Among 12 crystals that contain nitrogen, which one reaches a mean nearest-neighbour distance of 1.30 Å, to within 0.03 Å? Candidates are calculated one by one with PBEsol in GPAW 26.7.0.

Here is the mean atomic mass of each candidate, known beforehand.

| candidate | mean atomic mass (u) |
|---|---|
| AlBAsN (R3m) | 31.7 |
| CdGeN2 (R3m) | 53.3 |
| ScNbN2Cl2 (P-6m2) | 39.5 |
| ZrHfN2 (Pmmn) | 74.4 |
| ZrMo3N4 (P-6m2) | 54.4 |
| TiRuCN (P3m1) | 43.7 |
| CaCN2 (R-3m) | 20.0 |
| ZrWMo2N4 (P2/m) | 65.4 |
| AlBPN (Pmc2_1) | 20.7 |
| ZrZnAl2N4 (Pm) | 33.3 |
| TiN (zinc blende) | 30.9 |
| SiC2N4 (Pn-3m) | 15.4 |

Earlier results for crystals that contain nitrogen show that those with a higher mean atomic mass mostly have a larger mean nearest-neighbour distance. This guides the choice of the next candidate.

I start with ZrMo3N4, which gives 2.14 Å.

Since the value is too high, a lower mean atomic mass is needed. SiC2N4 has 15.4 u and gives 1.28 Å.

This is the crystal that was looked for, so the search ends here.